**A search among crystals of three elements for a given formation energy**

We searched among 12 crystals of three elements for one with a formation energy of -0.6384 eV/atom, within 0.1000 eV/atom, calculating the formation energy with MACE-MPA-0+D3(BJ) in MACE for one candidate at a time.

For each candidate, the mean nearest-neighbour distance obtained in earlier calculations is given in the table below.

```
candidate	structure	mean nearest-neighbour distance (Å)
MnCdSe2	Cm	2.5604
ThGeO4	I4_1/a	1.8821
Zn5Cd3O8	Pm	2.0222
PtSnS	P2_13	2.5141
GaCuS2	R-3m	2.1917
Cd4HgTe5	Cm	2.8328
Ba3Lu2O6	I4/mmm	2.2710
PtSnSe	P2_13	2.6080
ScAl3O6	R-3	1.8768
SrSO3	P2_1/m	1.7649
YScN2	C2	2.2861
ZnGe3O7	C2	1.7888
```

Earlier results for crystals of three elements show that those with a larger mean nearest-neighbour distance mostly also have a higher formation energy, and this trend guided the choice among the candidates. The initial calculation, for Zn5Cd3O8, gives -1.3968 eV/atom. As the value lies below the target, the search continued with Ba3Lu2O6, which has a larger mean nearest-neighbour distance of 2.2710 Å and gives -3.2629 eV/atom. The value for Ba3Lu2O6 departs further from the target, against the expected trend, so the mean nearest-neighbour distance evidently does not determine the outcome on its own. We nevertheless continued the search. As the value lies below the target, the search continued with Cd4HgTe5, which has a larger mean nearest-neighbour distance of 2.8328 Å and gives -0.3039 eV/atom. This is above the target, so we turned to a crystal with a smaller mean nearest-neighbour distance, namely PtSnSe (2.6080 Å), which gives -0.5829 eV/atom. Its value matches the target of -0.6384 eV/atom within the tolerance, so this is the crystal that was sought.